Calculations with PBEsol in GPAW were used to establish at which strain along [001] under uniaxial stress the density of B2AsN (P-4m2) comes to 4.886 g/cm³, with a tolerance of 0.004 g/cm³. Of all conceivable settings, runs are possible only at -1.6, -0.8, 0, +0.8 and +1.6 %.

An initial calculation at 0 % resulted in 4.863 g/cm³. It is known that stretching a crystal usually lowers its density. Because the current value is too low, -1.6 % was chosen next, and it yielded 4.906 g/cm³. From a straight line through the last two points, the target is expected at approximately -0.86 %, so the nearest available setting, -0.8 %, was used next, giving 4.885 g/cm³. This is within the tolerance of the target, and the search was ended after three runs.